## A scan over the strain along [110] under uniaxial stress to reach a wanted minimum optical phonon frequency for BP (zinc blende)

Using the unnamed code with r2SCAN, we search for the strain along [110] under uniaxial stress at which BP (zinc blende) has a minimum optical phonon frequency of 792.26 cm⁻¹, to within 1.00 cm⁻¹. Runs can be done at -2, -1, +1 and +2 %, but not at any setting in between or beyond.

The first run, at -2 %, gives 819.95 cm⁻¹. Starting at one end of the range gave a value above what we want. From here the search can only go one way, so we try +1 %. The result is 805.11 cm⁻¹. The change helped, just not enough, so we push on to +2 %. The result there is 791.56 cm⁻¹. That falls close enough to 792.26 cm⁻¹, and the search is done. For exactly 792.26 cm⁻¹, interpolation between the runs gives a setting of about +1.95 %.